## Finding the strain along [010] under uniaxial stress that gives Ga7InSe4S4 (Cm) a desired density

This section seeks the strain along [010] under uniaxial stress at which Ga7InSe4S4 (Cm) attains a density of 4.540 g/cm³, to within 0.005 g/cm³, using PBE+D3(BJ) as implemented in GPAW. Calculations are available only at -2, -1, 0, +1 and +2 %, so the answer can be given only in terms of these settings.

The first run, at -2 %, gives 4.616 g/cm³. The present value is too high. Given that stretching a crystal usually lowers its density, the appropriate step is towards -1 %, and the run at that setting returned 4.589 g/cm³. A linear estimate based on the last two runs puts the target near +0.8 %. Since the closest setting available is +1 %, the run is made there, with a result of 4.540 g/cm³. Since this agrees with the target of 4.540 g/cm³ within the tolerance, no further runs are needed.